Finding the pressure at which LaCu2 (P6/mmm) reaches a target lattice parameter a

Using PBEsol in Quantum ESPRESSO 7.5, we search for the pressure at which the lattice parameter a of LaCu2 (P6/mmm) equals 4.2055 Å to within 0.0040 Å. The calculations, however, can be carried out only at 0, 2.5, 5, 7.5 and 10 GPa, so any answer has to come from among these settings.

The first run, at 0 GPa, gives 4.2713 Å. We know that pressure usually shortens the lattice parameters. With the current value too high, this points us toward 2.5 GPa, and the run there gives 4.2461 Å. If we draw a straight line through the last two results, it meets the target at roughly 6.5 GPa. We therefore run at 7.5 GPa, the closest setting available, and obtain 4.2050 Å. Since this is within the tolerance of the target, the search ends at this point.